Which of these 12 crystals of space group Fm-3m that contain oxygen has an elastic constant C11 of 159.5 GPa, within 6.0 GPa? We calculate the elastic constant C11 for one candidate at a time, using PBEsol in Quantum ESPRESSO 7.5.

Here is the formation energy for each candidate, as found in earlier calculations:

```
candidate	formation energy (eV/atom)
Ba2ZrPbO6	-2.56
Ba2TiSnO6	-2.77
BaNb2PbO6	-2.52
Ba2NbAlO6	-3.06
Sr2NbAlO6	-3.12
Ba2NaClO6	-1.38
Ba2MgTeO6	-2.32
CaGe2PbO6	-1.86
BaSrNb2O6	-2.96
Sr2TaAlO6	-3.18
Ba2SnPbO6	-2.03
Sr2VAlO6	-2.96
```

We can use a trend seen in earlier results for crystals of space group Fm-3m that contain oxygen. Those with a higher formation energy mostly have a lower elastic constant C11, which tells us where to look.

First we calculate Sr2NbAlO6 and get an elastic constant C11 of 319.7 GPa.

Since the result is too high, the next candidate should have a higher formation energy. We take Ba2NaClO6 (-1.38 eV/atom) and get 161.0 GPa.

This is the one we were after, with the target of 159.5 GPa met, and the search ends after two runs.